Our aim is to find the strain along [010] under uniaxial stress at which HfTiN (Cmmm) has a density of 9.689 g/cm³, within 0.010 g/cm³. To this end we carry out a series of PBEsol calculations in the unnamed plane-wave code. The only settings at which we can run the calculation are -2.4, -1.2, 0, +1.2 and +2.4 %.

The first run, at +1.2 %, gives 9.760 g/cm³. To correct a value that is too high, we use the fact that stretching a crystal usually lowers its density. It points to +2.4 % as the next setting, for which we find 9.695 g/cm³. This meets the target of 9.689 g/cm³ within the tolerance, which brings the search to an end.